The question is which of 10 films that contain tantalum has an ionisation energy of 6.73 eV, within 0.10 eV. The ionisation energy is calculated with r2SCAN in VASP, one candidate at a time. Earlier calculations give the mean nearest-neighbour distance of each candidate, as listed in the table below.

| candidate | crystal structure | film | mean nearest-neighbour distance (Å) |
|---|---|---|---|
| ScTaN2(11-20) | P6_3/mmc | 6.1 Å | 2.0711 |
| TaC(110) | zinc blende | 6.8 Å | 2.0273 |
| Ta2O5(001) | C2/c | 13.4 Å | 1.8783 |
| TaRhO4(110) | I4_1md | 7.1 Å | 1.9215 |
| TaNO(001) | P2_1/c | 5.2 Å | 1.9170 |
| TaFeO4(001) | P2_1/c | 10.2 Å | 1.9160 |
| Mg2TaN3(010) | C2/m | 9.2 Å | 2.0446 |
| Ta2CoO6(001) | P4_2/mnm | 9.0 Å | 1.8815 |
| TaAlO4(001) | P2/c | 7.3 Å | 1.8596 |
| TaNbO5(010) | P2_1/m | 7.7 Å | 1.8616 |

Earlier results for films that contain tantalum show that those with a larger mean nearest-neighbour distance mostly have a lower ionisation energy. The choice of candidate follows this rule. The first candidate is ScTaN2(11-20), with an ionisation energy of 3.51 eV. Since the result is too low, TaFeO4(001) is taken next, with its smaller mean nearest-neighbour distance of 1.9160 Å. It gives 6.38 eV. A linear estimate from the last two results places the target near a mean nearest-neighbour distance of 1.8971 Å. The closest remaining candidate is Ta2CoO6(001) (1.8815 Å), which gives 6.02 eV. For Ta2CoO6(001), the result departs from the target despite the rule of thumb. The mean nearest-neighbour distance is evidently not the only factor, and the search proceeds. Since the result is too low, TaAlO4(001) is taken next, with its smaller mean nearest-neighbour distance of 1.8596 Å. It gives 6.91 eV. A straight line through the last two results puts the target at a mean nearest-neighbour distance of about 1.8640 Å. Of the crystals left, TaNbO5(010) comes nearest, at 1.8616 Å, and gives 6.79 eV. This crystal matches the target, and the search ends here.